The target is a minimum direct gap of 4.37 eV, within 0.20 eV. The candidates are 12 crystals that contain lithium. They are calculated one after the other with PBEsol in Quantum ESPRESSO. The formation energy of every candidate has been calculated before. These values appear in the table.

```json
[
  {"candidate": "LiAgCl2 (P4/mmm)", "formation energy (eV/atom)": -1.1280},
  {"candidate": "LiBr (NiAs type)", "formation energy (eV/atom)": -1.6738},
  {"candidate": "Li2P2C (I4/mmm)", "formation energy (eV/atom)": 0.0444},
  {"candidate": "LiHgPO4 (Pnma)", "formation energy (eV/atom)": -1.8075},
  {"candidate": "LiAsP3HO10 (C2)", "formation energy (eV/atom)": -1.9105},
  {"candidate": "Li2NbCo3O8 (R-3m)", "formation energy (eV/atom)": -1.7620},
  {"candidate": "Li2BeSiO4 (Pc)", "formation energy (eV/atom)": -2.6984},
  {"candidate": "Cs3LiIBrCl2 (P4/mmm)", "formation energy (eV/atom)": -1.6863},
  {"candidate": "LiSbBr2F2 (Pmn2_1)", "formation energy (eV/atom)": -1.7671},
  {"candidate": "CaLi2ZrS4 (Pc)", "formation energy (eV/atom)": -1.6491},
  {"candidate": "LiTiAlPd (F-43m)", "formation energy (eV/atom)": -0.5974},
  {"candidate": "Li8HfO6 (R-3)", "formation energy (eV/atom)": -2.2960}
]
```

Among crystals that contain lithium, those with a higher formation energy mostly have a smaller minimum direct gap. We use this trend to choose the next candidate.

The search begins with Cs3LiIBrCl2. The result is 3.44 eV. Below target. We move to a lower formation energy and calculate LiAsP3HO10, at -1.9105 eV/atom. This gives 4.49 eV. This crystal meets the target. No further candidates are needed.